The aim here is to find the biaxial strain in the (010) plane at which TaNb5C2N4 (C2/m) has a mean nearest-neighbour distance of 2.1982 Å, give or take 0.0020 Å, using calculations with r2SCAN in VASP 6.6.1. The calculations can only be run at a fixed set of settings, however: -1.6, -0.8, 0, +0.8 and +1.6 %.

A first calculation at 0 % comes out at 2.1838 Å. At this point the value is too low. It is well established that stretching a crystal usually moves its atoms apart, so +1.6 % is the sensible next step. It gives 2.1991 Å. That lies within the tolerance, and no further runs are needed.